Strain along [11-20] under uniaxial stress required for a target band gap in AlN (wurtzite)

At which strain along [11-20] under uniaxial stress does the band gap of AlN (wurtzite) come to 5.14 eV, to within 0.01 eV? Calculations with rSCAN in VASP are used to find out. Runs are limited to -2.25, -1.5, -0.75 and 0 %.

The search starts at -1.5 %, with a result of 5.08 eV.

Too low. With a single point the direction is undetermined, so 0 % is tried next and gives 4.97 eV.

A linear estimate from the last two points puts the target near -2.32 %. The run at -2.25 %, the closest available setting, gives 5.14 eV.

This meets the target: at -2.25 % the value is 5.14 eV, after three runs in total.